At which thickness of a film with (10-10) faces does the surface energy of NbN (NiAs type) come to 2.445 J/m²? The answer is found by calculations with r2SCAN in VASP. A deviation of up to 0.003 J/m² is accepted. Only the settings 5.1, 7.7, 10.2 and 12.8 Å are available for runs.

A first calculation is made at 12.8 Å. It returns 2.452 J/m². An extreme setting was used first. Its result is too high. This leaves the settings on one side only. The workflow selects 10.2 Å from them and obtains 2.445 J/m². This meets the tolerance. The workflow ends the search.